I want the biaxial strain in the (0001) plane at which Sb2Te2Se (R-3m) has an in-plane stress of -1.3 GPa, to within 0.1 GPa. The runs are PBE+D3(BJ) calculations in VASP 6.6.1. Runs are possible at -1.6, -0.8, +0.8 and +1.6 % only, so I have to work with those points.

Run 1, at -0.8 %, gives -0.6 GPa.

More stretching needs more tensile stress. With the current value too high, that points me to -1.6 %, and the run there gives -1.3 GPa.

That is within the tolerance, so I stop here after two runs.